Which share of Te replaced by S yields a maximum zone-centre vibration frequency of 183 cm⁻¹ (within 7 cm⁻¹) for ZnTe (zinc blende)? We answer with PET-OMAD-S calculations in UPET. Only 0, 25, 50, 75 and 100 % are available as settings for the runs.

We start at 75 % and obtain 293 cm⁻¹. That is too high, and one run does not show which way to go, so we try 25 %. It gives 258 cm⁻¹.

The direction is right, the step too small. At 0 %, further on, we obtain 184 cm⁻¹. This matches the target 183 cm⁻¹ within the tolerance, so no further run is needed. The search uses three runs.

All runs from the steps above appear below, in the order of calculation.

| share replaced (%) | max. vibration at Γ (cm⁻¹) |
|---|---|
| 75 | 293 |
| 25 | 258 |
| 0 | 184 |